**Finding the right lattice thermal conductivity at 300 K among crystals of space group R3m**

Among 13 crystals of space group R3m, is there one whose lattice thermal conductivity at 300 K comes to 25 W/(m K), within 2 W/(m K)? The lattice thermal conductivity at 300 K of each candidate is worked out in turn, using PBEsol in the unnamed code.

The table that follows sets out the transverse speed of sound for each candidate, taken from earlier calculations.

| candidate | transverse speed of sound (km/s) |
|---|---|
| AlIn4As2P3 | 2.57 |
| Ga2In5Sb7 | 1.98 |
| GaIn6Sb7 | 1.94 |
| Ga7Sb6As | 2.39 |
| In7Sb6As | 1.92 |
| GaIn6P7 | 2.68 |
| Al7Sb6As | 2.67 |
| CuGeAsTe | 1.80 |
| Ga3In2N5 | 3.36 |
| Zn5Cd2S7 | 2.49 |
| Cd5Se4S | 1.69 |
| AlGa4N5 | 4.40 |
| GaIn6As7 | 2.22 |

The choice is guided by what earlier results show for crystals of space group R3m: those with a higher transverse speed of sound mostly also have a higher lattice thermal conductivity at 300 K.

The search opens with Ga3In2N5, and the result is 53 W/(m K). To bring the value down, the next choice has a lower transverse speed of sound: GaIn6P7, at 2.68 km/s, giving 34 W/(m K). Joining the last two results with a straight line gives a transverse speed of sound of about 2.36 km/s for the target, and among the remaining crystals Ga7Sb6As (2.39 km/s) lies nearest. Its result is 18 W/(m K). A straight line through the last two results puts the target at a transverse speed of sound of about 2.52 km/s. The nearest of the remaining candidates is Zn5Cd2S7, at 2.49 km/s, and it gives 9 W/(m K). The result for Zn5Cd2S7 is further from the target than before, against the rule of thumb, which means the transverse speed of sound does not tell the whole story. The search goes on regardless. To bring the value up, the next choice has a higher transverse speed of sound: Al7Sb6As, at 2.67 km/s, giving 25 W/(m K). This is the crystal being sought, so the search ends here.